Finding the thickness of a film with (10-10) faces that gives ZnPtSn2 (P-3m1) a chosen density of states near the Fermi level

At which thickness of a film with (10-10) faces does the density of states near the Fermi level of ZnPtSn2 (P-3m1) reach 0.656 states/eV per atom, within 0.010 states/eV per atom? Calculations with PBE in VASP answer the question. Calculations are available only at 3.8, 7.6, 11.4 and 15.2 Å.

A first run at 15.2 Å yields 0.424 states/eV per atom. At the first setting, which lies at the edge of the range, the value was too low. The search continues on the only side left, with 11.4 Å, and the result is 0.467 states/eV per atom. The direction was right, but the step was too short. A run at 7.6 Å, further along, gives 0.612 states/eV per atom. The last step helped but fell short, so 3.8 Å, further on, comes next. It yields 0.654 states/eV per atom. This meets the target of 0.656 states/eV per atom within the tolerance, which ends the search.